The aim is to identify, among 12 crystals of space group R3m that contain carbon, one with an elastic constant C44 of 56.46 GPa within 6.00 GPa, and to this end the candidates are calculated one at a time with PET-OMat-S in UPET.

Previous calculations supply the formation energy of all candidates considered here, which are listed in the following table.

| candidate | formation energy (eV/atom) |
|---|---|
| TiCrSiC | -0.408 |
| Si7Ge2C | 0.210 |
| TaVMoC2 | -0.432 |
| K4ZnSeC | -0.001 |
| TaSi6C7 | -0.155 |
| Nb4CrCN4 | -0.756 |
| Nb4MoCN4 | -0.695 |
| GdB3C3 | -0.121 |
| ZrHf6C4N3 | -1.380 |
| Si4Ge3SnC8 | 0.167 |
| Nb4WCN4 | -0.641 |
| Zr2Ti5C3N4 | -1.371 |

Earlier results for crystals of space group R3m that contain carbon show that those with a higher formation energy mostly have a lower elastic constant C44, and this trend guides the choice of candidates.

The search begins with Si4Ge3SnC8, whose elastic constant C44 comes out as 127.10 GPa.

Since this is too high, a crystal with a higher formation energy is taken next: Si7Ge2C, with a formation energy of 0.210 eV/atom, which gives 52.86 GPa.

This is accordingly the crystal that the search set out to find.